For ScInN2 (R-3m), which strain along [0001] under uniaxial stress gives a mean nearest-neighbour distance of 2.281 Å, to within 0.001 Å? Calculations with PBEsol, run in SIESTA, will tell us. Calculations can only be run at the following settings: -1.5, 0, +1.5 and +3 %.

The first run, at 0 %, gives 2.268 Å.

At this stage the value is too low. We know that stretching a crystal usually moves its atoms apart, so we move to +3 % and obtain 2.281 Å. That is within the tolerance, so the search finishes after two runs.